We determine at what biaxial strain in the (001) plane the volume per atom of InBP2 (P-4m2) comes to 18.73 Å³ within a tolerance of 0.07 Å³. The calculations are carried out with r2SCAN in VASP. The setup permits computations at 0, +1.5, +3 and +4.5 %, and no further settings are included in the series.

The first run, at 0 %, gives 17.84 Å³.

As the current result is too low and stretching a crystal usually gives it more volume, the search continues on the side this indicates, with +1.5 %. That run gives 18.19 Å³.

Fitting a straight line to the last two results suggests a setting of about +3.8 %. The run at +4.5 %, which is closest to this estimate, gives 18.89 Å³.

The results at +1.5 % and +4.5 % lie on opposite sides of the target. We therefore try +3 %, in between, and obtain 18.54 Å³.

The target of 18.73 Å³ is bracketed by the results for +3 % and +4.5 %, two neighbouring settings, but both remain outside the tolerance. Of the two, +4.5 % comes closest with 18.89 Å³. Linear interpolation suggests that the target would be met at about +3.8 %.